The goal is to find the pressure at which the density for LiAlSi (half-Heusler) comes to 2.190 g/cm³, within 0.010 g/cm³. I ran r2SCAN calculations in VASP at several settings. Runs are limited to 0, 2.5, 5, 7.5 and 10 GPa, and no other settings are available.

Starting at 0 GPa, the result is 1.995 g/cm³. The value so far is too low. Since pressure raises the density, the next setting to try is 5 GPa, which gave 2.133 g/cm³.

A straight line through the last two runs hits the target at about 7.1 GPa. The nearest setting available is 7.5 GPa, which gives 2.191 g/cm³. This one is inside the tolerance, which ends the search.